**Which of the crystals of three elements meets a target Debye temperature**

To find a Debye temperature of 287.1 K, within 10.0 K, among 11 crystals of three elements, we evaluate the candidates one at a time with PET-OMat-S in UPET. Earlier calculations supply the mean nearest-neighbour distance for all candidates, and the table below lists them.

```
candidate              mean nearest-neighbour distance (Å)
LiYTe2 (R3m)                                         2.869
YNiBi (half-Heusler)                                 2.809
Ta2WN3 (P-6)                                         2.079
Fe2Co3Ni3 (P4mm)                                     2.483
Zr3HfN4 (P4/mmm)                                     2.267
NiAgRu2 (I4/mmm)                                     2.617
Al5Fe2Ni3 (C2/m)                                     2.458
CoMoSi (half-Heusler)                                2.401
NiPtRu2 (P-6m2)                                      2.594
TiPtGe2 (Pmc2_1)                                     2.570
Ti2VC3 (Immm)                                        2.124
```

Earlier results indicate that, within crystals of three elements, the Debye temperature is mostly lower where the mean nearest-neighbour distance is larger. This trend guides the selection.

The first candidate is NiPtRu2, and its Debye temperature is 375.7 K. That is too high, so the next candidate has a larger mean nearest-neighbour distance: NiAgRu2, at 2.617 Å. It gives 325.9 K. The value lies above the target, and YNiBi, with a larger mean nearest-neighbour distance of 2.809 Å, comes next. The calculation yields 283.9 K. This crystal is the one the search looks for, so the search ends.